This section determines the biaxial strain in the (0001) plane at which the basal-plane lattice thermal conductivity at 300 K of PbSb2O6 (P-31m) reaches 6.5 W/(m K), within 0.1 W/(m K). The question is answered by calculations with PBEsol in VASP. Calculations can be performed only at the following settings: -1, 0, +1 and +2 %.

At 0 %, the first run produces a value of 6.7 W/(m K). The value exceeds the target, but one run gives no indication of the direction to take. A second run at +2 % gives 6.1 W/(m K).

A straight line fitted to the last two values meets the target at approximately +0.7 %. The run at +1 %, the setting closest to this estimate, returns 6.5 W/(m K). With this result the target of 6.5 W/(m K) is met within the tolerance, and the search is complete.